# Finding the thickness of a film with (110) faces that gives BN (zinc blende) a wanted minimum direct gap

At which thickness of a film with (110) faces does the minimum direct gap of BN (zinc blende) reach 4.65 eV, within 0.01 eV? We answer this with HSE06@PBE calculations in GPAW. The structures themselves were relaxed with PBE, not with the method used for the values. Only the settings 5.1, 7.7, 10.3 and 12.8 Å are available for runs.

The search begins at 12.8 Å, which gives 4.61 eV. The first result, taken at an end of the range, was too low. That leaves settings on one side only, so we go on with 10.3 Å, which yields 4.62 eV.

Right direction, but not far enough. The next run, at 7.7 Å, gives 4.65 eV. That is close enough to 4.65 eV, so we stop.